## Screening crystals of space group P4/mmm that contain oxygen for a target bulk modulus

Among 8 crystals of space group P4/mmm that contain oxygen, one is wanted with a bulk modulus of 190 GPa, give or take 3 GPa. The bulk modulus comes from MACE-MPA-0 calculations in MACE, run for one candidate at a time. The mean nearest-neighbour distance of each candidate comes from earlier calculations and is collected in the following table.

```
candidate	mean nearest-neighbour distance (Å)
Na2TaNbO6	2.1601
CaHfAl2O6	1.9807
Rb2TaNbO6	2.2091
LaLuAl2O6	2.0104
SrSc2PbO6	2.2304
SrTi3O6	2.1024
CaTiSO2	2.2061
K2TaNbO6	2.1847
```

Among crystals of space group P4/mmm that contain oxygen, a larger mean nearest-neighbour distance has mostly gone with a lower bulk modulus in earlier results. That is a useful guide for picking the next candidate.

A first calculation for CaTiSO2 yields a bulk modulus of 125 GPa. Too low. Moving to a smaller mean nearest-neighbour distance, the next choice is CaHfAl2O6 (1.9807 Å), which yields 190 GPa. So this is the crystal in question, and the search stops after two runs.